We look for a minimum direct gap of 4.35 eV, within 0.10 eV, among 9 crystals that contain aluminium. One crystal is calculated at a time. The method is r2SCAN, and the program is the unnamed code.

Each candidate has a known mean nearest-neighbour distance from previous calculations. The table shows these values.

| candidate | structure | mean nearest-neighbour distance (Å) |
|---|---|---|
| Al5Ga3N8 | Pm | 1.90 |
| Sc4AlGaAs6 | P3m1 | 2.55 |
| TaAlO4 | Pnc2 | 1.89 |
| AlIn3P4 | P-43m | 2.45 |
| YAl2N3 | P-3m1 | 2.14 |
| AlInBAs3 | Imm2 | 2.34 |
| AlGaIn2P4 | P-4m2 | 2.43 |
| Al3InN4 | Pm-3m | 2.12 |
| Al2Cd3SnO8 | Cm | 1.98 |

For crystals that contain aluminium, earlier data link mean nearest-neighbour distance and minimum direct gap in opposite directions. A larger mean nearest-neighbour distance mostly comes with a smaller minimum direct gap. The search follows this link. First, Al2Cd3SnO8 is calculated. It gives 1.52 eV. The value is too low. The next crystal, TaAlO4, has a smaller mean nearest-neighbour distance of 1.89 Å. The result is 4.37 eV. This matches the target of 4.35 eV within the tolerance. The search ends with this crystal.